# Finding the number of layers that gives GeSe (Pnma) the wanted ionisation energy

So here's the problem: for GeSe (Pnma), what number of layers gives an ionisation energy of 5.234 eV, to within 0.003 eV? We'll work it out with PBE0@PBE calculations in GPAW. Before these calculations, the crystal structures had already been relaxed with rev-vdW-DF2. Runs exist for 1, 2, 3 and 4 layers. Those are the only settings we can pick from.

The first run, at 2 layers, gives 5.206 eV. That's too low, but one run doesn't tell us which way to go, so we try 4 layers next. It gives 5.244 eV. We've bracketed the target between 2 layers and 4 layers. So we go to 3 layers, between the two, and get 5.236 eV. Since this is within the tolerance of the target value, there is no need for another run.